Searching aluminium-doped crystals for a target maximum gap near the Fermi level

Which of 10 aluminium-doped crystals has a maximum gap near the Fermi level of 3.083 eV, within 0.100 eV? The maximum gap near the Fermi level is calculated with PBEsol in the unnamed plane-wave code, one candidate at a time.

Each candidate's distance to the site's neighbours, taken from earlier calculations, is listed below.

```
candidate  crystal structure                                                                defect  mean distance to neighbours (Å)
Zn2SeS                   R3m                                            Al-doped, cell of 28 atoms                             2.35
In4CdP4S                 R3m                                            Al-doped, cell of 40 atoms                             2.40
SiO2                  P6_322                                            Al-doped, cell of 36 atoms                             1.74
Mg3ZnO4                 Cmmm                                            Al-doped, cell of 48 atoms                             1.98
CdSnO3                   R-3                                            Al-doped, cell of 40 atoms                             2.05
SiGe                     R3m  Al-doped, +0.5% biaxial strain in the (0001) plane, cell of 32 atoms                             2.44
MgZn5O6                 P3m1                                            Al-doped, cell of 36 atoms                             1.80
Si5GeN8                  I-4                                            Al-doped, cell of 56 atoms                             1.88
Zn5Se2S3               I-4m2                                            Al-doped, cell of 50 atoms                             2.29
MgZn2O3                I-4m2   Al-doped, −2.4% biaxial strain in the (001) plane, cell of 54 atoms                             1.80
```

Among aluminium-doped crystals, a larger distance to the site's neighbours has mostly gone with a smaller maximum gap near the Fermi level in earlier results, and the choice follows this. First: Al-doped Zn2SeS, giving 1.359 eV. The result is too low. Al-doped CdSnO3, with the smaller distance to the site's neighbours of 2.05 Å, follows and gives 0.990 eV. The result for Al-doped CdSnO3 moved away from the target, against the rule of thumb, so distance to the site's neighbours is not all that counts. The search continues. With the value too low, Al-doped SiO2 is chosen next for its smaller distance to the site's neighbours of 1.74 Å. The calculation returns 5.384 eV. A linear estimate places the target near a distance to the site's neighbours of 1.90 Å. Of the remaining candidates, Al-doped Si5GeN8 (1.88 Å) is closest and yields 3.411 eV. Linear estimate from the last two results: distance to the site's neighbours about 1.90 Å. Closest remaining: Al-doped Mg3ZnO4 at 1.98 Å, result 3.124 eV. So this crystal is the one sought.